At which strain along [100] under uniaxial stress does the mean nearest-neighbour distance of Si2Ge (C2/m) come to 2.3753 Å? The answer is found by calculations with TPSS in VASP 6.6.1. A deviation of up to 0.0007 Å is accepted. The available settings are limited to 0, +1.2, +2.4 and +3.6 %.

The first run is at +3.6 %. It gives 2.3895 Å. The current value is too high. It is known that stretching a crystal usually moves its atoms apart. The search therefore moves to +1.2 %, which gives 2.3828 Å. The direction was right, but the step was too small. A run at 0 %, further along, follows. The result is 2.3750 Å. The result matches the target of 2.3753 Å within the tolerance. No further runs are needed. The exact target of 2.3753 Å corresponds to about +0.05 %, interpolated from the runs.